Search for Al5Ga3Sb8 (Cm): at what share of Sb replaced by As is the density equal to 4.71 g/cm³, within 0.02 g/cm³? Each run is a PET-OMat-S+D3(BJ) calculation in UPET. Runs are available only at 0, 12.5, 62.5, 75 and 100 %.

First run: 12.5 %, giving 4.67 g/cm³.

Too low. A second run at 62.5 % shows which way to go. It gives 4.48 g/cm³.

A straight line through the two latest runs meets the target at about 2 %. At 0 %, the nearest setting, the run gives 4.71 g/cm³.

This meets the target of 4.71 g/cm³. No further runs.